The task: among 13 films that contain chlorine, find one with an electron affinity of 3.976 eV, within 0.100 eV. Each candidate takes a PBEsol calculation in VASP, run one after another.

Earlier calculations give the band gap of each candidate:

```
candidate           crystal structure                    film  band gap (eV)
K3Na2Cl5(100)                    Immm                   8.3 Å          4.297
PbClF(100)                     P4/nmm                   4.1 Å          3.710
NaLi2Sc3N3Cl3(010)                 Cm                  15.0 Å          2.876
Zn6As3BrCl2(10-10)               P31m                  12.3 Å          0.627
Li5BrCl4(010)                    Immm                  10.3 Å          4.939
Cs2TiCl6(111)                   Fm-3m                  17.6 Å          2.283
Cs2HfCl6(111)                   Fm-3m                  17.9 Å          4.168
CsMgCl3(10-10)               P6_3/mmc                  12.5 Å          5.149
Cd4BiPCl2(11-20)                    –  9 Å, Bi at the surface          0.669
Na5Br2Cl3(100)                   C2/m                  18.2 Å          4.429
CsClO3(11-20)                     R3m                   6.3 Å          5.424
NaClO4(001)                      Cmcm                   3.6 Å          5.513
CuCl(11-20)                  wurtzite                   7.4 Å          1.365
```

Earlier results for films that contain chlorine show that those with a larger band gap mostly have a smaller electron affinity. We use this to guide the choice.

We start with Zn6As3BrCl2(10-10). Its electron affinity comes out as 4.258 eV. The result is above the target, so we move to a larger band gap. The crystal Cd4BiPCl2(11-20), at 0.669 eV, gives 4.080 eV. This lies above the target. A crystal with a larger band gap comes next, namely CuCl(11-20) (1.365 eV), and the result is 3.975 eV. This is the crystal we were looking for.